Searching over biaxial strain in the (001) plane for a target strain normal to the plane in Ba2ScNbO6 (P4/mmm)

The task is to find the biaxial strain in the (001) plane at which Ba2ScNbO6 (P4/mmm) has a strain normal to the plane of -0.86 %. A result within 0.09 % counts. We use LDA in VASP. Runs are possible at -1.6, -0.8, +0.8 and +1.6 %, and at no other setting.

We start at -1.6 %. The result is 0.96 %. Physics tells us that a crystal that is stretched in a plane usually gets thinner across it. The value is too high, so we step to -0.8 %. The result is 0.47 %. A linear estimate from the last two runs puts the target near +1.37 %. We take the closest setting we have, +1.6 %. The result is -0.87 %. That meets the tolerance. No further runs are needed.